This section seeks the biaxial strain in the (010) plane for which NbVO4 (Cmmm) attains a volume per atom of 10.6 Å³, allowing a deviation of 0.1 Å³. The volume per atom is calculated with PBEsol using VASP 6.6.1. Runs were possible at -1, 0, +1 and +2 % only, and the discussion below is confined to these settings.

A first run is made at 0 %, yielding 10.8 Å³.

At -1 %, the calculation gives 10.6 Å³. This setting was selected because the preceding value was too high and because stretching a crystal usually gives it more volume. With this result, the target of 10.6 Å³ is met within the tolerance, and the search concludes after two runs.